The question here is which of 12 crystals that contain tin reaches a density of states near the Fermi level of 0.14 states/eV per atom, within 0.01 states/eV per atom. Candidates are calculated one after the other with PBE, using SIESTA 5.4.2. The crystal structures had been relaxed with r2SCAN before these calculations were made. Below, the candidates are listed with their mean atomic mass, which did not need to be calculated for the search.

| candidate | structure | mean atomic mass (u) |
|---|---|---|
| Cd4SnTe2S3 | I4mm | 92.0 |
| AlSn2BiO6 | Fm-3m | 56.9 |
| Si3GeSnC3 | Cm | 39.0 |
| AuPd2SnSb | P3m1 | 130.1 |
| MgGe2SnSb4 | Cm | 96.9 |
| MgCdSn2S4 | Cmmm | 62.8 |
| In2CdSnO6 | P-6m2 | 55.7 |
| CuAgSn | I4/mmm | 96.7 |
| AgAuPd2Sn | P3m1 | 127.3 |
| PtSn4 | Ccce | 134.0 |
| CuAg5Sn2 | Pm | 105.0 |
| Zr3Sn | Pm-3n | 98.1 |

Among crystals that contain tin, earlier results suggest that a higher mean atomic mass mostly goes with a higher density of states near the Fermi level. The search uses this to choose the next candidate.

1. First, CuAg5Sn2 is calculated. Its density of states near the Fermi level is 0.27 states/eV per atom.
2. Too high, so the next choice is Cd4SnTe2S3, whose mean atomic mass is lower (92.0 u). The result is 0.16 states/eV per atom.
3. The last result is too high, so a crystal with a lower mean atomic mass is next: MgCdSn2S4, whose mean atomic mass is 62.8 u. It gives 0.14 states/eV per atom.

This crystal fits the search, and no further candidates are needed.